Which biaxial strain in the (001) plane brings the volume per atom of Ba2NbFeO6 (Amm2) to 13.37 Å³? We accept results within 0.03 Å³. Each run is done with VASP 6.6.1 at the PBE level. Runs can be done at -1.6, -0.8, 0, +0.8 and +1.6 % and nowhere else. Any answer has to come from one of these settings.

We start at 0 %. The result is 13.72 Å³.

So far the result is too high. From physics, stretching a crystal usually gives it more volume. The next setting is chosen on the side this points to. -1.6 % gives 13.39 Å³. That is close enough to 13.37 Å³. We stop after two runs.